### Matching a chosen density of states near the Fermi level among crystals of space group R-3m: a worked exercise

Our target is a density of states near the Fermi level of 1.2 states/eV per atom, with a tolerance of 0.1 states/eV per atom. The candidates are 13 crystals of space group R-3m. We compute their densities of states near the Fermi level one by one with PBE in PySCF. Before these calculations, all structures had been relaxed with PBEsol.

The following table lists the mean atomic mass of each candidate, which is known beforehand.

| candidate | mean atomic mass (u) |
|---|---|
| HfNb | 135.70 |
| Cd2TeS | 96.12 |
| Nb2WMo2 | 112.31 |
| GeP3 | 41.39 |
| Zn6AsP3 | 56.01 |
| SiSn | 73.40 |
| InCu | 89.18 |
| Rh4SnAs | 100.88 |
| NbW | 138.37 |
| Rh4AsP | 86.26 |
| Rh4SiAs | 85.77 |
| Rh4PbAs | 115.63 |
| Rh4SbAs | 101.39 |

For crystals of space group R-3m, earlier results link the mean atomic mass to the density of states near the Fermi level. A higher mean atomic mass mostly comes with a higher density of states near the Fermi level. The search follows this trend. The first candidate is Cd2TeS. Its density of states near the Fermi level comes out as 0.2 states/eV per atom. The result falls short of the target. The next candidate should have a higher mean atomic mass. We take NbW, whose mean atomic mass is 138.37 u, and obtain 1.1 states/eV per atom. This is within the tolerance. So this crystal is the one we were looking for.